Which of the crystals of space group Cmmm reaches a wanted maximum zone-centre phonon frequency without LO shift

Here I try to find, out of 13 crystals of space group Cmmm, one whose maximum zone-centre phonon frequency without LO shift is 354.20 cm⁻¹ within 20.00 cm⁻¹. Each candidate is calculated separately with PET-OMat-S in UPET. Earlier calculations provide the mean nearest-neighbour distance for each candidate, as follows.

```
candidate    mean nearest-neighbour distance (Å)
TiSnSe4                                   2.5845
In2CoAu                                   2.7556
VSnS4                                     2.4064
TiW                                       2.7462
Ge3SnS4                                   2.7371
ZrSiO4                                    1.8648
TaNb3C4                                   2.2399
Ba2Pd5Pt5                                 2.8045
Zr2GaInN4                                 2.2645
Mn3Co2RuGe6                               2.4698
TaNb3O8                                   2.0312
TiTa2NbO8                                 2.0268
RuSiS4                                    2.3111
```

Earlier results for crystals of space group Cmmm show that those with a larger mean nearest-neighbour distance mostly have a lower maximum zone-centre phonon frequency without LO shift. I used this to choose among the candidates.

In2CoAu comes first, and its maximum zone-centre phonon frequency without LO shift is 211.78 cm⁻¹.

To bring the value up, I pick Mn3Co2RuGe6, with a smaller mean nearest-neighbour distance (2.4698 Å), and get 354.14 cm⁻¹.

Mn3Co2RuGe6 meets the target with 354.14 cm⁻¹, after two runs.